## Al3InO6 (R3): setting the mean nearest-neighbour distance by share of Al replaced by Ga

Sought here is the share of Al replaced by Ga that gives Al3InO6 (R3) a mean nearest-neighbour distance of 1.904 Å within 0.003 Å. The values come from r2SCAN in the unnamed code. Sampling is restricted to 0, 33.3, 66.7 and 100 %, with nothing in between.

Starting at 0 % yields 1.892 Å.

With the first run at a limit of the range and its value too low, the remaining choices all lie on one side. The run at 66.7 % yields 1.931 Å.

From the last two results, a straight line suggests roughly 21 %. The nearest choice is 33.3 %, which gives 1.904 Å.

This falls within the tolerance, so the search for 1.904 Å ends with three runs.